Selecting from films that contain germanium by ionisation energy

The task is to find, among 9 films that contain germanium, one whose ionisation energy equals 4.7 eV within 0.1 eV. Calculations with optB88-vdW in SIESTA 5.4.2 are done one candidate at a time. A prior relaxation with PBEsol provided the crystal structures. Each candidate's band gap is available from earlier calculations. These values appear in the table that follows.

<table>
<tr><th>candidate</th><th>crystal structure</th><th>film</th><th>band gap (eV)</th></tr>
<tr><td>HfGeO4(100)</td><td>Cmmm</td><td>9.8 Å</td><td>0.616</td></tr>
<tr><td>Si2GeC(11-20)</td><td>P3m1</td><td>7.0 Å</td><td>0.338</td></tr>
<tr><td>GeSnO4(100)</td><td>P-42_1m</td><td>6.9 Å</td><td>1.716</td></tr>
<tr><td>Si2Ge2SnC(100)</td><td>Imm2</td><td>3.6 Å</td><td>0.913</td></tr>
<tr><td>ZrGeO4(001)</td><td>I4_1/a</td><td>13.2 Å</td><td>3.807</td></tr>
<tr><td>Si2GeN4(010)</td><td>P2_1/m</td><td>7.4 Å</td><td>0.923</td></tr>
<tr><td>SiGeO4(010)</td><td>Cmmm</td><td>9.2 Å</td><td>1.910</td></tr>
<tr><td>Sc2GeTe2Se2(100)</td><td>Imm2</td><td>8.4 Å</td><td>0.487</td></tr>
<tr><td>GeTe(11-20)</td><td>R3m</td><td>8.3 Å</td><td>0.642</td></tr>
</table>

We draw on earlier results for films that contain germanium. In these, a larger band gap usually comes with a higher ionisation energy. The search is guided accordingly. The first candidate is Si2Ge2SnC(100). Its ionisation energy comes out as 4.9 eV. Too high. We move to a smaller band gap and select HfGeO4(100), with 0.616 eV. There the value is 7.8 eV. This result for HfGeO4(100) runs against the rule of thumb. Other factors besides the band gap play a part. The search proceeds. Since the value is too high, the next candidate is Si2GeC(11-20), whose band gap is smaller (0.338 eV). Result: 4.8 eV. The result matches the target of 4.7 eV. This crystal is the one sought.